Question: which of 12 crystals that contain lanthanum has a minimum direct gap of 3.764 eV, within 0.100 eV? The minimum direct gap is calculated with PBEsol in VASP 6.6.1, one candidate at a time. The mean nearest-neighbour distance of each candidate, known from earlier calculations, is listed below.

| candidate | mean nearest-neighbour distance (Å) |
|---|---|
| LaScSe3 (P3m1) | 2.780 |
| Ba2LaSbO6 (R-3) | 2.194 |
| LaAlO3 (Imma) | 2.010 |
| LaScS3 (P3m1) | 2.644 |
| LaYSe3 (Pnma) | 2.821 |
| LaYSc2O6 (Cm) | 2.099 |
| La2ZrPbO6 (R32) | 2.174 |
| LaPO4 (I4_1/amd) | 1.703 |
| LaYGa2O6 (P3m1) | 2.163 |
| La2TaNbO8 (C2) | 1.982 |
| LaSb5O12 (R-3m) | 2.027 |
| LaTiAlSnO6 (F-43m) | 2.061 |

In earlier results for crystals that contain lanthanum, mean nearest-neighbour distance and minimum direct gap mostly move in opposite directions, with a larger mean nearest-neighbour distance corresponding to a smaller minimum direct gap. Candidates are chosen accordingly.

The first candidate is LaYSc2O6. Its minimum direct gap comes out as 3.441 eV. This is too low, so a crystal with a smaller mean nearest-neighbour distance is next: LaSb5O12, with a mean nearest-neighbour distance of 2.027 Å. It gives 3.314 eV. For LaSb5O12 the value departs from the target despite its mean nearest-neighbour distance. Factors other than mean nearest-neighbour distance play a role, and the search goes on. Since the result falls short of the target, the search turns to La2TaNbO8, whose mean nearest-neighbour distance is smaller, at 1.982 Å. Its result is 3.844 eV. This crystal satisfies the tolerance for the target value 3.764 eV, which ends the search after three runs.